Crystals that contain ruthenium: screening by degree of spin polarisation near the Fermi level

The degree of spin polarisation near the Fermi level of 9 crystals that contain ruthenium is calculated one by one with LAK in VASP until one comes to 16 % within 3 %. Before these calculations, all structures had been relaxed with PBE.

Each candidate with its known mean atomic mass:

| candidate | structure | mean atomic mass (u) |
|---|---|---|
| Co3Ir2Ru | P3m1 | 110 |
| Sc2RuBiO6 | R3 | 50 |
| NaLaRu2O6 | I-42m | 46 |
| FeRu | R-3m | 78 |
| Sr2TiRuO6 | I4/m | 42 |
| Y2AlRuO6 | Fm-3m | 40 |
| HfRuPb2O6 | C2/m | 79 |
| Co3NiRu4 | P4/mmm | 80 |
| CoAgRu2 | Pmmm | 92 |

The candidates are crystals that contain ruthenium. Earlier results for crystals that contain ruthenium indicate that a higher mean atomic mass mostly comes with a lower degree of spin polarisation near the Fermi level, and this guides which candidate is tried.

1. NaLaRu2O6 comes first and gives 98 %.
2. The result exceeds the target. Next is CoAgRu2, whose mean atomic mass is higher at 92 u, and it gives 17 %.

This crystal is the one that was looked for. No further candidates are checked.